We want a crystal among 11 crystals that contain zirconium whose density is 5.541 g/cm³ to within 0.200 g/cm³. Each candidate is calculated separately with WC in SIESTA 5.4.2. Known values of mean atomic mass for all candidates:

```
candidate,structure,mean atomic mass (u)
Zr2TiGeO8,I-4,35.9
ZrHf2GeO8,Pmm2,54.1
ZrPtSn2Se8,C2/m,96.3
ZrTiGe2O8,Immm,34.4
ScZr3Si4,Imm2,53.9
Zr5C2N3,P-6m2,52.2
SrZrO3,R-3c,45.4
ZrSnPb2O6,P4/mmm,72.0
Zr2N2O,I4/mmm,45.3
ZrW2N3,Immm,83.5
Zr2HfN3,P2/m,67.2
```

In earlier results on crystals that contain zirconium, the density was mostly higher for those with a higher mean atomic mass. This trend guides the choice.

We begin with ZrHf2GeO8. Its density comes out as 8.276 g/cm³.

The result lies above the target. A crystal with a lower mean atomic mass comes next, ZrTiGe2O8 (34.4 u), and gives 5.324 g/cm³.

A straight line through the two latest results reaches the target at a mean atomic mass near 35.8 u. Zr2TiGeO8 has the closest mean atomic mass of the remaining crystals, 35.9 u, and yields 5.632 g/cm³.

This crystal is the one that was looked for, so the search ends after three runs.